## Screening crystals of space group P3m1 by volume per atom

Our aim is a crystal with a volume per atom of 10.73 Å³, within 0.80 Å³, among 12 crystals of space group P3m1. We calculate candidates one after the other with PET-OMat-S in UPET.

The table below lists the mean atomic mass of each candidate, which is already known.

```
candidate	mean atomic mass (u)
B2AsN	27.64
InCuAg	95.41
LiMgGa2Ge2	52.66
Fe2NCl	40.29
Al2InSb2As	81.20
ZrHfSnO6	53.82
FeCoPd	73.73
Al7GaN8	23.17
CoCuPdSn	86.90
CdHgAsCl	105.84
Ge2Sn	87.99
GaNiCu	63.99
```

Earlier results for crystals of space group P3m1 show that those with a higher mean atomic mass mostly have a larger volume per atom, and this guides the choice.

The first candidate is InCuAg, and its volume per atom comes out at 17.51 Å³.

The last value lies above the target, so the next candidate needs a lower mean atomic mass. We choose FeCoPd (73.73 u), which gives 12.88 Å³.

A linear estimate from the last two results suggests a mean atomic mass of roughly 63.66 u. The closest remaining candidate is GaNiCu, with 63.99 u, whose calculation yielded 12.65 Å³.

Too high. We therefore turn to LiMgGa2Ge2, whose mean atomic mass is lower at 52.66 u, and obtain 18.81 Å³.

The result for LiMgGa2Ge2 moves away from the target, against the rule of thumb, so mean atomic mass does not decide everything. We continue the search. To bring the value down, we take Al7GaN8, a crystal with a lower mean atomic mass of 23.17 u. The result is 10.77 Å³.

This is the crystal in question, and the search ends after five runs.